Goal: find the share of S replaced by Se at which TaCu3S4 (P-43m) has a static permittivity of 6.94, within 0.04. We use PBE calculations in VASP 6.6.1. Values are available at 0, 25, 50, 75 and 100 %. Other settings have no entries.

The first run, at 25 %, gives 6.49. The result is below the target. A second run at 50 % shows the direction. It gives 6.71. The last two runs give a linear estimate of about 76 %. The next run is at 75 %, the nearest available setting. It gives 6.92. The target is met within the tolerance. The search ends after three runs.

The table below lists all runs described above, in the order they were made.

```
share replaced (%)  static relative permittivity
25                                          6.49
50                                          6.71
75                                          6.92
```